At which biaxial strain in the (0001) plane does the volume per atom of MnCo3 (R-3m) come to 10.823 Å³, within a tolerance of 0.010 Å³? Calculations with PBEsol, carried out in VASP, are used to answer this. Runs were possible at -1.5, -1, -0.5 and 0 % only, and the discussion below is confined to these settings.

The first calculation, at 0 %, gives 10.899 Å³. At -1 %, the calculation gives 10.752 Å³. This setting was selected because the preceding value was too high and because stretching a crystal usually gives it more volume.

The straight line defined by the last two results crosses the target at roughly -0.52 %. The run at -0.5 %, the nearest setting, gives 10.825 Å³. The result agrees with the target of 10.823 Å³ to within the tolerance, so no further runs are required.